The search looks among 15 crystals that contain aluminium for one with an elastic constant C11 of 160.2 GPa, within 10.0 GPa. Candidates are calculated one by one with PET-OMAD-S in UPET.

The table lists the formation energy of each candidate from earlier calculations.

| candidate | formation energy (eV/atom) |
|---|---|
| ScAlB2N4 (R3m) | -0.97 |
| Al3Ga2Sb4As (R3m) | -0.16 |
| AlGa2In3As6 (P31m) | -0.25 |
| AlGa3InN5 (R3m) | -0.61 |
| Hf4AlC3 (P6_3/mmc) | -0.88 |
| Al3Ga3Sb5P (P3m1) | -0.13 |
| Al2InP2N (I-4m2) | -0.47 |
| AlGa2BAs4 (P3m1) | -0.11 |
| TiTaNbAl5 (P4/mmm) | -0.31 |
| Al3P3N8 (R-3m) | -0.82 |
| Al2Ga5Bi3As4 (R3m) | -0.10 |
| LiAl2Pt (Heusler) | -0.82 |
| Al4CuIr (R-3m) | -0.40 |
| YSc2Al3N6 (P3m1) | -1.56 |
| Ti8VAlC3N3 (P3m1) | -1.16 |

The choice among crystals that contain aluminium is guided by earlier results. Within crystals that contain aluminium, a higher formation energy mostly comes with a lower elastic constant C11.

The first candidate is YSc2Al3N6, with an elastic constant C11 of 427.0 GPa. With the value too high, the next candidate is Al3P3N8, with a higher formation energy (-0.82 eV/atom). It yields 622.5 GPa. Contrary to the rule, Al3P3N8 leads away from the target. The formation energy alone does not decide the outcome, and the search continues. Since the value is above the target, AlGa2BAs4 is chosen for its higher formation energy of -0.11 eV/atom. Its result is 127.9 GPa. Linear estimation places the target at a formation energy near -0.16 eV/atom. Among the candidates left, Al3Ga2Sb4As lies nearest, at -0.16 eV/atom, and its result is 94.9 GPa. Against expectation, Al3Ga2Sb4As gives a value further from the target. The formation energy is not the whole story, and further candidates follow. Since the value is below the target, Al4CuIr is chosen for its lower formation energy of -0.40 eV/atom. Its result is 164.9 GPa. The search ends with this crystal, which meets the target of 160.2 GPa after five runs.